### Searching crystals of space group P6/mmm for a target longitudinal speed of sound

There are 13 crystals of space group P6/mmm to choose from. We want one with a longitudinal speed of sound of 3.6 km/s, give or take 0.3 km/s. We calculate one candidate at a time with PET-OMat-S in UPET 0.3.1. The mean atomic mass of each candidate is already known. It is listed below.

```
candidate  mean atomic mass (u)
ZnCo                       62.2
WO3                        58.0
ZrTi3B8                    26.8
VB2                        24.2
LaNi3Sn2                   92.1
YAl3Ag2                    64.3
YPd4B                      87.6
Hf                        178.5
Al2Mo                      50.0
YRu3Pb2                   134.4
TaB2                       67.5
NbB2                       38.2
LaCu3Sn2                   94.5
```

I used a trend from earlier results for crystals of space group P6/mmm. In these, a higher mean atomic mass mostly comes with a lower longitudinal speed of sound.

The first candidate is YAl3Ag2. Its longitudinal speed of sound comes out as 5.0 km/s. The value is too high, so the next crystal needs a higher mean atomic mass. We try YPd4B (87.6 u) and get 4.8 km/s. This is too high. So we pick a crystal with a higher mean atomic mass: LaCu3Sn2, with 94.5 u. It gives 3.8 km/s. This result is within the tolerance, so the search is over. This is the crystal we wanted.